Matching a set volume per atom within a group of crystals of three elements

A volume per atom of 12.7 Å³, within 0.7 Å³, is sought among 12 crystals of three elements. Candidates are calculated one after another with r2SCAN in the unnamed code. The table lists the candidates with their known mean atomic mass.

| candidate | structure | mean atomic mass (u) |
|---|---|---|
| V2GaC | P6_3/mmc | 45.90 |
| Ti3NbO8 | Cm | 30.37 |
| CaCuO2 | P4/mmm | 33.91 |
| Pd3PtSi8 | Pm-3m | 61.59 |
| ZrCoGe2 | P4/nmm | 73.85 |
| Cu3SbTe4 | I-42m | 102.85 |
| Cd2BiCl | R3m | 117.31 |
| Mo2SbP | P-6m2 | 86.16 |
| HfNbC | R3m | 94.47 |
| Al5CoRu4 | P4/mmm | 59.81 |
| Al3InAs4 | Pmm2 | 61.93 |
| Ti2CN | Pmmn | 30.44 |

Earlier results for crystals of three elements suggest a rule. A higher mean atomic mass mostly comes with a larger volume per atom. Candidates were chosen with this in mind.

The first calculation, for Ti2CN, gives 9.8 Å³. The result is too low. The next crystal, V2GaC, has a higher mean atomic mass of 45.90 u. It yields 11.8 Å³. A straight line through the last two results puts the target at a mean atomic mass of about 52.86 u. Of the remaining candidates, Al5CoRu4 comes nearest, with 59.81 u. It gives 12.9 Å³. This crystal is the one sought. The search needed three runs in total.